Picking one of the crystals of space group Cm by its density

Goal: find, among 12 crystals of space group Cm, one with a density of 3.975 g/cm³ (±0.200 g/cm³). Each candidate is calculated in turn with PET-OMat-S in UPET 0.3.1.

The mean atomic mass is already known for each candidate:

```
candidate	mean atomic mass (u)
Al4InSb5	83
Cd3TeSeS	96
ScGe2SbTe5	106
Ga2In3As2P3	73
Si7GeSn4	62
Hf3Ta3BC5	96
Al5GaAs4P2	47
Mg3Cd4Te6Se	98
NbSiSnC	63
Cd5HgTe5S	119
AlGaIn4As3P3	73
CoNi2Ag3	83
```

For crystals of space group Cm, previous calculations show mean atomic mass and density mostly rising together: a higher mean atomic mass, a higher density. The choice follows from that. The first candidate is Cd5HgTe5S, with a density of 5.734 g/cm³. Above the target. A lower mean atomic mass is tried with ScGe2SbTe5 (106 u), which gives 5.595 g/cm³. Too high. A lower mean atomic mass should help, so Hf3Ta3BC5 (96 u) comes next and yields 13.264 g/cm³. That went against the rule of thumb: Hf3Ta3BC5 is further from the target, so more than the mean atomic mass matters. Since the value is too high, the next candidate is Al5GaAs4P2, whose mean atomic mass is lower (47 u). Result: 3.463 g/cm³. As the value fell short of the target, Si7GeSn4, whose mean atomic mass is higher at 62 u, was calculated next and gave 4.047 g/cm³. So this one matches 3.975 g/cm³, and the search ends here.